**Selecting among bismuth-doped crystals by substitution energy**

Which of the 12 bismuth-doped crystals has a substitution energy of 1.3 eV? A result within 0.3 eV is accepted, and the substitution energy is obtained for each candidate separately from PBEsol calculations in VASP 6.6.1. The following values of the distance to the site's neighbours are available from earlier calculations.

```
candidate    crystal structure                      defect  mean distance to neighbours (Å)
SnPbTeS                    R3m  Bi-doped, cell of 28 atoms                           3.0090
ZrTi2N3                  P-3m1  Bi-doped, cell of 24 atoms                           2.3565
Sc5Pb3                P6_3/mcm  Bi-doped, cell of 32 atoms                           3.1729
HfSn3O8                   P2/m  Bi-doped, cell of 24 atoms                           2.2004
Mg3Cu2As2Te             P4/mmm  Bi-doped, cell of 32 atoms                           2.8160
Mg2SiGeO6                   R3  Bi-doped, cell of 40 atoms                           2.3243
TaSiC2                  P6_3mc  Bi-doped, cell of 32 atoms                           2.2995
Cd4Te3Se                 P-43m  Bi-doped, cell of 32 atoms                           2.8196
Mg8SiGe3                 Pm-3m  Bi-doped, cell of 24 atoms                           2.9430
ZnCd2HgTe4                P3m1  Bi-doped, cell of 32 atoms                           2.7683
K2BaMgP2O8               P-3m1  Bi-doped, cell of 42 atoms                           1.9751
IrO2                  P4_2/mnm  Bi-doped, cell of 24 atoms                           2.1582
```

Earlier results for bismuth-doped crystals show that those with a larger distance to the site's neighbours mostly have a lower substitution energy. This is used to guide the choice of the next candidate. The first candidate is Bi-doped ZrTi2N3, and its substitution energy is found to be 7.9 eV. As the result is too high, Bi-doped SnPbTeS is taken next, its distance to the site's neighbours of 3.0090 Å being larger. The calculation gives 0.7 eV. A straight line through the last two results puts the target at a distance to the site's neighbours of about 2.9546 Å. Of the remaining candidates, Bi-doped Mg8SiGe3 comes nearest (2.9430 Å), and it gives 0.5 eV. Against expectation, Bi-doped Mg8SiGe3 has taken the search further from the target. Thus the distance to the site's neighbours alone does not decide the outcome, and further candidates must be tried. Since the result falls short of the target, the next candidate should have a smaller distance to the site's neighbours. Bi-doped Mg3Cu2As2Te is chosen (2.8160 Å), and 1.4 eV is obtained. This result is within the tolerance of the target, so the search among the crystals is complete.